To identify which of 9 crystals of space group Pnma that contain selenium reaches a band gap of 0.5 eV within 0.1 eV, the band gap is calculated candidate by candidate with rev-vdW-DF2 as implemented in VASP.

As a starting point, the mean nearest-neighbour distance of each candidate, as determined in earlier calculations, is shown below.

```
candidate  mean nearest-neighbour distance (Å)
Y2Se3                                   2.8897
In2SeS                                  2.5810
WTeSe                                   2.6082
MoSe3                                   2.3588
Sb2Se3                                  2.7016
BiSeCl                                  2.8474
As2Se3                                  2.4951
SbSeI                                   2.8337
FeSe                                    2.3337
```

Earlier results for crystals of space group Pnma that contain selenium show that those with a larger mean nearest-neighbour distance mostly have a larger band gap. This trend was used to guide the choice of candidates. The first crystal examined is FeSe, and its band gap is 0.0 eV. This result is too low, so a crystal with a larger mean nearest-neighbour distance is taken next: As2Se3, with a mean nearest-neighbour distance of 2.4951 Å. It gives 0.5 eV. This crystal meets the target within the tolerance and is thus the one being looked for.